# Looking through crystals of space group Amm2 for the Young's modulus we are after

The search runs over 10 crystals of space group Amm2. The target Young's modulus is 61.4 GPa, within 5.0 GPa. One candidate at a time gets a SevenNet-0 calculation in SevenNet 0.13.0.

From earlier calculations, we already know the volume per atom of each candidate. Here they are.

```json
[
  {"candidate": "Mg2SeSO8", "volume per atom (Å³)": 12.1},
  {"candidate": "Ta2WN3", "volume per atom (Å³)": 10.8},
  {"candidate": "Ca8BiSb3O2", "volume per atom (Å³)": 26.3},
  {"candidate": "Sr2HfTiO6", "volume per atom (Å³)": 13.5},
  {"candidate": "MnFe2Co2Ni7", "volume per atom (Å³)": 11.0},
  {"candidate": "TaNbW2Mo2", "volume per atom (Å³)": 16.7},
  {"candidate": "IrMoO5", "volume per atom (Å³)": 13.7},
  {"candidate": "KMg2Zn2AsO3", "volume per atom (Å³)": 18.1},
  {"candidate": "MgCoAu", "volume per atom (Å³)": 15.7},
  {"candidate": "Ag2Au2SeS", "volume per atom (Å³)": 23.1}
]
```

For crystals of space group Amm2, a larger volume per atom mostly goes with a lower Young's modulus. That is what earlier results show. So it guides which candidate we pick. The search begins with Ag2Au2SeS. Its Young's modulus is 25.1 GPa. That is too low. So we want a crystal whose volume per atom is smaller. We take KMg2Zn2AsO3, with a volume per atom of 18.1 Å³. It gives 62.6 GPa. That is close enough to the target. This crystal is the one, and it took two runs to find.